### Finding the pressure that gives SiS2 (I-42d) a chosen minimum direct gap

My aim was to find the pressure for which the minimum direct gap of SiS2 (I-42d) comes to 4.316 eV with an accuracy of 0.060 eV. I did this with DD-PBE0 in the unnamed plane-wave code. All structures were taken from an earlier relaxation with HSE06. Runs were possible only at 0, 1.5, 3 and 6 GPa, so I had to choose from these values.

For a starting point I chose 0 GPa. This gave 4.847 eV.

Since I had started at one end of the range and the result was too high, I could only move in one direction. I chose 3 GPa next, and it gave 4.198 eV.

One of the runs at 0 GPa and 3 GPa was above the target and the other below, so I chose 1.5 GPa between them and got 4.506 eV.

So the search ended here. The settings 1.5 GPa and 3 GPa are next to each other, and their results bracket 4.316 eV without either being close enough. I report 3 GPa as the closest, with 4.198 eV. Drawing a straight line between the two results, I estimate that the target would be reached at about 2.4 GPa.